# Matching a required density of states near the Fermi level within a set of crystals of space group F-43m

Using LDA in SIESTA 5.4.2, the density of states near the Fermi level is calculated for one candidate after another, in order to find which of 9 crystals of space group F-43m reaches 0.99 states/eV per atom within 0.02 states/eV per atom. Before these calculations, the structures were relaxed with r2SCAN.

The following table gives the mean atomic mass of all candidates, as known beforehand.

| candidate | mean atomic mass (u) |
|---|---|
| ZrNi4Cu | 64.9 |
| ZrNi4Sn | 74.1 |
| CsRbAgAuCl6 | 73.6 |
| Li2GaAu | 70.1 |
| NaNbSnBiO6 | 54.0 |
| BaSrZrVO6 | 46.3 |
| NaSrNbBiO6 | 50.8 |
| NaCaNbBiO6 | 46.1 |
| ZrZnNi4 | 65.2 |

Earlier results for crystals of space group F-43m show that those with a higher mean atomic mass mostly have a higher density of states near the Fermi level. This guides the choice of candidates.

The first candidate is CsRbAgAuCl6, whose density of states near the Fermi level comes out as 0.23 states/eV per atom.

To raise the result, the search moves to a higher mean atomic mass: ZrNi4Sn, with 74.1 u, gives 1.00 states/eV per atom.

As this agrees with the target value of 0.99 states/eV per atom within the tolerance, this crystal is the one sought.